The question here is which of 10 crystals that contain tin has a maximum zone-centre phonon frequency without LO shift of 459.91 cm⁻¹, within 10.00 cm⁻¹. We calculate the maximum zone-centre phonon frequency without LO shift for one candidate at a time, using LDA in VASP 6.6.1.

The table below gives the bulk modulus for each candidate, taken from earlier calculations.

```json
[
  {"candidate": "Sn3N4 (P6_3/m)", "bulk modulus (GPa)": 121},
  {"candidate": "Mg2SiSnN4 (I-4)", "bulk modulus (GPa)": 161},
  {"candidate": "RbKSn2O3 (R-3m)", "bulk modulus (GPa)": 34},
  {"candidate": "ZnSnN2 (P2_1/c)", "bulk modulus (GPa)": 147},
  {"candidate": "ZrTiSn2S2O4 (I4mm)", "bulk modulus (GPa)": 97},
  {"candidate": "Si3Sn (P-4m2)", "bulk modulus (GPa)": 78},
  {"candidate": "SnC (zinc blende)", "bulk modulus (GPa)": 143},
  {"candidate": "SnSeS (P3m1)", "bulk modulus (GPa)": 38},
  {"candidate": "Ba2TiSnO6 (Fm-3m)", "bulk modulus (GPa)": 180},
  {"candidate": "Ba2ZrSnO6 (Fm-3m)", "bulk modulus (GPa)": 172}
]
```

In crystals that contain tin, as earlier results show, the maximum zone-centre phonon frequency without LO shift is mostly higher when the bulk modulus is higher. This served as our guide in the search.

The first candidate is SnC, and its maximum zone-centre phonon frequency without LO shift comes out as 563.41 cm⁻¹. Since the value is too high, the next choice is ZrTiSn2S2O4, with a lower bulk modulus of 97 GPa. Its result is 723.25 cm⁻¹. Against expectation, ZrTiSn2S2O4 took us further from the target. The bulk modulus is clearly not the only factor, so we keep searching. To bring the value down, we take SnSeS, which has a lower bulk modulus (38 GPa). This gives 312.48 cm⁻¹. The last result falls short, so we go to Si3Sn, where the bulk modulus is higher (78 GPa). The calculation gives 457.77 cm⁻¹. This is within the tolerance of the target value, so this crystal is the one we wanted and no further candidates need to be checked.